### Setting the pressure to match a wanted mean nearest-neighbour distance for Al (P6_3/mmc)

The question here is at which pressure the mean nearest-neighbour distance of Al (P6_3/mmc) reaches 2.79 Å, within 0.01 Å. We answer it with r2SCAN calculations in VASP. The settings available for a run are 0, 1.5, 3 and 6 GPa, and nothing in between.

The first run, at 0 GPa, gives 2.82 Å. The current result is too high. It is known that pressure usually brings the atoms closer together, so the search continues with 3 GPa. This gives 2.79 Å. The result falls within the tolerance, which completes the search.